Here the question is at what strain along [100] under uniaxial stress the volume per atom of ZnCdTe2 (P-4m2) comes to 30.58 Å³ within 0.01 Å³, and it is answered by bond-order calculations run in LAMMPS 22 Jul 2025. At -1.5, -1, -0.5 and 0 %, and at no other setting, runs could be performed.

A value of 30.50 Å³ is obtained in the first run, at −1 %.
The value obtained so far is too low. Since stretching a crystal usually gives it more volume, the next run uses 0 %, which gives 30.61 Å³.
Joining the last two runs by a straight line gives an estimate of about −0.27 %, and the closest setting that can be used, −0.5 %, gives 30.56 Å³.
The settings −0.5 % and 0 % are neighbours among those available, and the target of 30.58 Å³ lies between their results. Neither result is within the tolerance, however. The closer of the two is −0.5 %, with 30.56 Å³, and a straight line between the two results reaches 30.58 Å³ at about −0.30 %.

All runs described above are listed below in the order in which they were made.

| strain (%) | volume per atom (Å³) |
|---|---|
| −1 | 30.50 |
| 0 | 30.61 |
| −0.5 | 30.56 |